Calculations with PBEsol in PySCF are carried out at several values of the strain along [0001] under uniaxial stress until the minimum direct gap of Ca2HN (P-3m1) lies within 0.005 eV of 1.545 eV. The available runs are limited to the settings -3, -2, -1 and 0 %.

A first run at 0 % gives 1.641 eV. At the extreme setting used first, the value was too high. This leaves only the settings on one side to be tried. The run at -1 % gives 1.625 eV. Further along in the same direction, at -3 %, the result is 1.545 eV. This falls within the tolerance of the target, so the search ends.